# Tuning the minimum direct gap of Si3GeO8 (Cmmm) by biaxial strain in the (001) plane

Calculations with HSE06@PBE in GPAW are used to determine the biaxial strain in the (001) plane at which Si3GeO8 (Cmmm) has a minimum direct gap of 6.2 eV, within 0.1 eV. Before these calculations, all structures had been relaxed using PBEsol. Runs can be carried out at -1.6, -0.8, 0, +0.8 and +1.6 %, and at no other settings.

A first calculation is made at 0 % and gives 5.9 eV.
The value is too low. Since one run alone does not indicate the direction, a second calculation follows at -0.8 %, yielding 6.0 eV.
From a straight line through the latest two points, the target is expected at about -2.40 %. The next run therefore uses -1.6 %, the closest available setting, and yields 6.2 eV.
This lies within the tolerance, and the search ends.